Search over biaxial strain in the (010) plane for Pt4SiGe3 (Pm). Target in-plane stress: 1.36 GPa within 0.20 GPa. Each run is a PBEsol calculation in VASP 6.6.1. The available settings are -1, -0.5, +0.5 and +1 %. No others can be run.

The first run is at +0.5 %. It gives 0.92 GPa. The result is too low. From physics, more stretching needs more tensile stress. That points to +1 % as the next setting. +1 % gives 1.90 GPa. +0.5 % and +1 % are adjacent settings. Their results bracket the target of 1.36 GPa. Neither lies within the tolerance. The nearer one is +0.5 %, giving 0.92 GPa. The target would be reached at about +0.72 % on a straight line between them.